## Screening films with (110) faces that contain nickel for a chosen maximum atomic spin moment

We search 11 films with (110) faces that contain nickel for one with a maximum atomic spin moment of 1.899 μB, within 0.100 μB. Each candidate is calculated separately with PBEsol in FLEUR. The table lists the density of states near the Fermi level of each candidate from earlier calculations.

| candidate | crystal structure | film | DOS within 0.2 eV of the Fermi level (states/eV per atom) |
|---|---|---|---|
| CoNi(110) | P4/mmm | 8.6 Å | 1.29 |
| NiPt(110) | P4/mmm | 5.7 Å | 1.73 |
| FeNiPt2(110) | Pmmm | 6.5 Å | 1.07 |
| MnNi2Sn(110) | Heusler | 8.4 Å | 0.64 |
| FeNi(110) | – | 9 Å, Fe at the surface | 0.84 |
| ZnFeNi2(110) | Pmmm | 8.1 Å | 0.72 |
| Mn2FeNi(110) | P4mm | 3.5 Å | 0.94 |
| NiPd(110) | P4/mmm | 9.4 Å | 1.65 |
| FeCoNi2(110) | Pmmm | 8.0 Å | 0.89 |
| NiCu(110) | P4/mmm | 3.5 Å | 1.76 |
| Ni3Pd(110) | – | 8 Å, Pd at the surface | 1.71 |

For films with (110) faces that contain nickel, those with a higher density of states near the Fermi level mostly have a smaller maximum atomic spin moment. We use this to choose the next candidate.

1. For Mn2FeNi(110), the first candidate, the maximum atomic spin moment is 3.429 μB.
2. Since the result is too high, the next candidate has a higher density of states near the Fermi level: NiPd(110), at 1.65 states/eV per atom, giving 0.877 μB.
3. The linear estimate is a density of states near the Fermi level of about 1.37 states/eV per atom. The closest remaining candidate is CoNi(110), at 1.29 states/eV per atom, which gives 1.908 μB.

The target is met by CoNi(110), at 1.908 μB, after three runs.